## Which of the crystals of four elements reaches the wanted maximum zone-centre phonon frequency without LO shift

Which of 13 crystals of four elements has a maximum zone-centre phonon frequency without LO shift of 1338.5 cm⁻¹, within 20.0 cm⁻¹? The candidates were calculated one at a time with PBE in the unnamed plane-wave code to answer this. The table below lists the mean nearest-neighbour distance of each candidate, as known from earlier calculations.

```
candidate	mean nearest-neighbour distance (Å)
K2TaVO6 (P4/mmm)	2.0960
AlGa2As2P (Pm)	2.4266
ZnCdSnO4 (Pmma)	2.0570
ZrHfGe2O8 (Pmmm)	1.9885
AlGaPN (P3m1)	2.0626
AlGaAg2Se4 (I-4)	2.4923
FeAgC2O6 (R-3)	1.4911
LaPdBiSb (P4/nmm)	3.0169
GaInBiP (R3m)	2.5380
Sc4AlInN6 (C2/m)	2.1943
Sc2AlGa3N6 (Cm)	2.0077
Sr2ZrMnO6 (P4/mmm)	2.1169
ZrNbPb2O6 (Fm-3m)	2.2132
```

Earlier results for crystals of four elements show that those with a larger mean nearest-neighbour distance mostly have a lower maximum zone-centre phonon frequency without LO shift, and this guided the choice of candidates.

For ZrHfGe2O8, the first candidate, the calculated maximum zone-centre phonon frequency without LO shift is 839.4 cm⁻¹. The value is too low, which points to a crystal with a smaller mean nearest-neighbour distance, and FeAgC2O6, whose mean nearest-neighbour distance is 1.4911 Å, yields 1324.5 cm⁻¹. The value is close enough to 1338.5 cm⁻¹ to identify this crystal as the one sought, after two runs.